We are looking among 13 crystals that contain silicon for one with a mean nearest-neighbour distance of 2.497 Å, give or take 0.030 Å. Candidates are calculated one by one with LDA in GPAW 26.7.0. Each candidate's mean atomic mass is known beforehand and is listed here.

| candidate | structure | mean atomic mass (u) |
|---|---|---|
| WMoSi4 | C2/m | 65.4 |
| Si2Ge3Pb2C | Cmm2 | 87.6 |
| Si7Ge | P-43m | 33.7 |
| LuRu2Si2 | I4/mmm | 86.7 |
| ZrPtSi | Pnma | 104.8 |
| ZrHfSiGeO8 | I-4m2 | 41.5 |
| RuSi2 | P4/mmm | 52.4 |
| WSiGe | I4mm | 94.9 |
| GaSi | I-4m2 | 48.9 |
| Sr2SiGeO6 | P4/mmm | 37.2 |
| Ru2SiAs | Heusler | 76.3 |
| Si3SnO8 | R3m | 27.6 |
| Nb2Si | antifluorite | 71.3 |

The choice is guided by earlier results for crystals that contain silicon, where a higher mean atomic mass usually came with a larger mean nearest-neighbour distance. For the first candidate, Si3SnO8, the mean nearest-neighbour distance is 1.629 Å. We fell short, so the next pick has a higher mean atomic mass. That is WSiGe, with 94.9 u, giving 2.610 Å. A linear estimate from the last two points lands at about 87.1 u for mean atomic mass. The closest remaining candidate is LuRu2Si2 (86.7 u), which gives 2.488 Å. The search is done, since this crystal is the match. Total: three runs.